### Search among crystals that contain phosphorus for a specified band gap

We sought, among 14 crystals that contain phosphorus, a crystal with a band gap of 2.606 eV, within 0.100 eV. The band gap was calculated for one candidate at a time with GFN1-xTB in tblite.

The following table lists, for each candidate, the volume per atom established in earlier calculations.

| candidate | volume per atom (Å³) |
|---|---|
| B2PN (Pmc2_1) | 8.795 |
| B6AsP5 (Cm) | 12.149 |
| B2PN (Pm) | 12.297 |
| BP (P-6m2) | 15.901 |
| B6PN5 (Amm2) | 9.676 |
| B4PN3 (R-3m) | 10.923 |
| B3P2N (Imm2) | 9.739 |
| B7SbP8 (P-6m2) | 16.519 |
| B6AsP2N3 (Cm) | 9.015 |
| BP (R-3m) | 12.106 |
| BP (zinc blende) | 11.969 |
| GaB7P8 (Pmm2) | 17.642 |
| B3AsP2 (P3m1) | 12.325 |
| GaB3P4 (P-43m) | 14.621 |

Previous results for crystals that contain phosphorus show a general tendency for the band gap to be smaller when the volume per atom is larger, and candidates were chosen with this in mind.

The first candidate is B6AsP5, for which the band gap comes out at 1.939 eV.

As the result falls short of the target, we turned to B3P2N, whose volume per atom is smaller (9.739 Å³). The calculated value is 2.079 eV.

The value lies below the target. The next candidate, B6AsP2N3, has a smaller volume per atom of 9.015 Å³ and yields 1.500 eV.

Contrary to the expected trend, B6AsP2N3 moves the result away from the target, so the volume per atom cannot be the sole guide. Being below the target, this result points to a smaller volume per atom. B2PN (Pmc2_1), with 8.795 Å³, was therefore calculated next and gives 2.650 eV.

This crystal meets the requirement, and no further candidates were examined.